At which biaxial strain in the (100) plane does the volume per atom of MgCd3Sn2O8 (Pm) come to 12.46 Å³, within 0.03 Å³? This is determined here with PBEsol calculations carried out in VASP. The calculations are possible at the settings -2, -1, 0, +1 and +2 % and at no others.

The search begins at 0 %, where the result is 12.26 Å³. So far the value is too low. Since stretching a crystal usually gives it more volume, the next setting should lie on the side that corrects this, and +1 % was chosen. It gave 12.40 Å³. This moved towards the target without reaching it. Continuing in the same direction, a run at +2 % gives 12.55 Å³. The search ends without a setting that meets the target of 12.46 Å³. It lies between the results of +1 % and +2 %, two neighbouring settings, and neither is close enough. The nearer one is +1 %, which gives 12.40 Å³. Joining the two results by a straight line, one would expect to reach the target at about +1.4 %.

The table below lists all of the runs described above, in the order in which they were carried out.

<table>
<tr><th>strain (%)</th><th>volume per atom (Å³)</th></tr>
<tr><td>0</td><td>12.26</td></tr>
<tr><td>1</td><td>12.40</td></tr>
<tr><td>2</td><td>12.55</td></tr>
</table>